This section looks for a crystal among 8 sheets that contain bromine whose minimum direct gap is 1.94 eV, within 0.06 eV. Candidates are calculated one after another with r2SCAN+D3(BJ) in the unnamed plane-wave code. The table below lists the mean nearest-neighbour distance of each candidate, taken from earlier calculations.

<table>
<tr><th>candidate</th><th>form</th><th>mean nearest-neighbour distance (Å)</th></tr>
<tr><td>Nb2SeS3Br4</td><td>single layer</td><td>2.43</td></tr>
<tr><td>TiPBr</td><td>single layer</td><td>2.49</td></tr>
<tr><td>NbBr2O</td><td>single layer</td><td>2.22</td></tr>
<tr><td>Ti4BrN4Cl3</td><td>single layer</td><td>2.16</td></tr>
<tr><td>CdBr2</td><td>3 layers</td><td>2.78</td></tr>
<tr><td>AuBr</td><td>3 layers</td><td>2.48</td></tr>
<tr><td>BiBrO</td><td>3 layers</td><td>2.61</td></tr>
<tr><td>IrBr3</td><td>2 layers</td><td>2.49</td></tr>
</table>

The choice of candidates follows a pattern seen in earlier results for sheets that contain bromine: a larger mean nearest-neighbour distance mostly comes with a larger minimum direct gap. A first calculation for NbBr2O yields a minimum direct gap of 1.34 eV. Since the value is below the target, a candidate with a larger mean nearest-neighbour distance is chosen: AuBr, at 2.48 Å. Its result is 1.98 eV. Here the search is complete. This is the crystal that matches 1.94 eV.